Find the strain along [111] under uniaxial stress for which the transverse strain of BaSrTi2O6 (Fm-3m) equals 0.808 %, within 0.080 %. The calculations use CHGNet 0.3.0 and run in the chgnet package. A calculation is possible at -3, -1.5, +1.5 and +3 %, but at no other setting.

We start at +1.5 %. The result is -0.397 %. The value so far is too low. We know that a crystal that is stretched in one direction usually shrinks across it. So the next setting is -3 %, on the side this points to. It gives 0.857 %. The result lies within the tolerance. We are done after two runs. Between the runs, interpolation puts the exact value of 0.808 % at about -2.82 %.